**Tuning the volume per atom of Al2GaCu2 (P3m1) by pressure**

For Al2GaCu2 (P3m1), the volume per atom should reach 14.853 Å³, give or take 0.060 Å³. The setting varied is the pressure, and each run uses MACE-MPA-0 in MACE. Runs are available only at the following settings: 0, 2, 4, 6 and 8 GPa.

The first run, at 6 GPa, gives 14.205 Å³. So far the result is too low. It is known that pressure lowers the volume per atom, which points the search toward 4 GPa. That run gives 14.430 Å³. A straight line through the last two runs reaches the target at about 0.2 GPa. The nearest available setting is 0 GPa, which gives 14.969 Å³. The results at 0 GPa and 4 GPa bracket the target. A run at 2 GPa, in between, gives 14.681 Å³. Here the search runs out of settings. The result for 0 GPa and the result for 2 GPa sit on either side of 14.853 Å³, but neither is within the tolerance. Of the two, 0 GPa comes closest with 14.969 Å³. Joining the two results with a straight line reaches 14.853 Å³ near 0.8 GPa.